The goal is the biaxial strain in the (0001) plane at which Ga4Se3S (P3m1) has a density of 4.828 g/cm³, to within 0.010 g/cm³. Runs use PET-OMat-S+D3(BJ) in UPET. Runs are restricted to -2, -1, 0, +1 and +2 %, and no other settings can be requested.

A first run at 0 % yields 4.801 g/cm³.

The value so far is too low. Since stretching a crystal usually lowers its density, the next setting is -1 %, which gives 4.875 g/cm³.

The closest result is 4.801 g/cm³ for 0 %, which is still outside the tolerance. Its neighbour setting gives a result on the other side of 4.828 g/cm³, so the target lies between -1 % and 0 %. A straight line through both results crosses the target at about -0.4 %.